This search covers 8 crystals that contain zirconium. The target is a density of states near the Fermi level of 1.51 states/eV per atom, with a tolerance of 0.03 states/eV per atom, and I calculate the candidates singly with PBEsol+SOC in FLEUR. The crystal structures used here had already been relaxed with PBE before I ran these calculations. The following table lists the known mean atomic mass for each candidate.

| candidate | mean atomic mass (u) |
|---|---|
| ZrTaC2 (Pmmm) | 74.05 |
| Zr3Al (Cu3Au type) | 75.16 |
| MgZr3 (Cu3Au type) | 74.49 |
| Zr3Hf (Cu3Au type) | 113.04 |
| ZrTaSi2 (Pmmm) | 82.09 |
| Zr3Cd (Cu3Au type) | 96.52 |
| ZrTiN2 (P4/mmm) | 41.78 |
| ZrTaGe2 (Pmmm) | 104.36 |

For crystals that contain zirconium, the density of states near the Fermi level is mostly higher where the mean atomic mass is higher, according to earlier results. This guided my choice.

Starting with ZrTaSi2, I get 0.54 states/eV per atom for the density of states near the Fermi level.

Since the result is too low, I moved to Zr3Hf, whose mean atomic mass is higher at 113.04 u. The result is 1.50 states/eV per atom.

This is the crystal I was looking for, so the search ends after two runs.